We look for the strain along [110] under uniaxial stress at which the minimum direct gap of ZnSe (zinc blende) reaches 1.81 eV, within 0.01 eV, and answer this with r2SCAN calculations in VASP. We restrict the search to 0, +1.5, +3 and +4.5 %, since the setup allows runs at these settings only.

The first result is 1.87 eV, at 0 %. At the outermost setting the first run gives a value that is too high. The remaining candidates all lie on one side, and the next run, with +1.5 %, gives 1.81 eV. This falls within the tolerance, which completes the search in two runs.